Among 12 crystals of four elements, we look for one with a longitudinal speed of sound of 6.4 km/s ± 0.2 km/s. Candidates are calculated one by one with PET-OMat-S+D3(BJ) in UPET. Earlier calculations give the volume per atom of each candidate:

| candidate | structure | volume per atom (Å³) |
|---|---|---|
| K2GaAgF6 | Fm-3m | 15.898 |
| Cd4TeSeS2 | Cm | 28.283 |
| Ca2TiMn2O8 | C2/m | 11.994 |
| Sc2Al2InN5 | R-3m | 10.302 |
| Ti2GaPt2Sb | I-42d | 18.433 |
| ScAlGaN3 | P3m1 | 9.666 |
| AlGa2BN4 | P-42m | 9.638 |
| Ti2TaVO8 | Cm | 12.624 |
| YSc2In3N6 | Cm | 12.518 |
| AlIn2As2P | I-4m2 | 25.492 |
| Li2CdSnS4 | I-42m | 22.023 |
| Al2InAsP2 | I-4m2 | 22.710 |

For crystals of four elements, a larger volume per atom has mostly gone with a lower longitudinal speed of sound in earlier results, and the choice follows this.

1. The first candidate is K2GaAgF6. Its longitudinal speed of sound comes out as 4.2 km/s.
2. Too low, so next a crystal with a smaller volume per atom: AlGa2BN4, at 9.638 Å³. It gives 9.0 km/s.
3. By a straight line through the last two points, the target lies near a volume per atom of 13.029 Å³. Ti2TaVO8, with 12.624 Å³, comes closest and gives 7.2 km/s.

After three runs, the search ends without a match. The results so far and the rule that guided the search put the wanted volume per atom between 12.624 Å³ and 15.898 Å³, but no untried candidate falls in that range. The closest result was that of Ti2TaVO8, at 7.2 km/s.